# A search for maximum zone-centre phonon frequency without LO shift among crystals with the rock-salt structure

Among 13 crystals with the rock-salt structure, which one reaches a maximum zone-centre phonon frequency without LO shift of 538.98 cm⁻¹, within 20.00 cm⁻¹? Calculations with r2SCAN in VASP go through them one at a time.

The table below shows each candidate's bulk modulus, as found in earlier calculations.

```
candidate,bulk modulus (GPa)
ZrN,264.5
HfC,253.4
CdS,81.9
ScP,102.4
YS,100.5
YSe,85.0
GaSb,64.1
InTe,46.4
AgCl,50.9
TiN,296.4
EuTe,35.9
SrTe,34.9
YTe,66.5
```

The choice is guided by a trend seen earlier for crystals with the rock-salt structure: those with a higher bulk modulus tend to have a higher maximum zone-centre phonon frequency without LO shift.

The search opens with ScP, and the result is 304.95 cm⁻¹. Below target. Next is HfC, chosen for its higher bulk modulus (253.4 GPa), and it gives 420.25 cm⁻¹. That is too low, so a crystal with a higher bulk modulus is next: TiN, whose bulk modulus is 296.4 GPa. It gives 525.04 cm⁻¹. This crystal meets the target, so the search is done.